### The share of Sb replaced by Ge at which In3Sb2P (P3m1) reaches a set density of states near the Fermi level

The task is to find the share of Sb replaced by Ge at which the density of states near the Fermi level of In3Sb2P (P3m1) reaches 0.14 states/eV per atom, within 0.01 states/eV per atom. Calculations with PBEsol in CP2K answer this. Before these calculations, all structures were relaxed with r2SCAN. Calculations are available only at 0, 5.56, 12.5 and 25 %.

A first calculation at 0 % yields 0.07 states/eV per atom.
The first run used an extreme setting. Its value was too low. Only settings on one side remain. The next run uses 12.5 %. It gives 0.14 states/eV per atom.
This value is close enough to the target. The search is complete.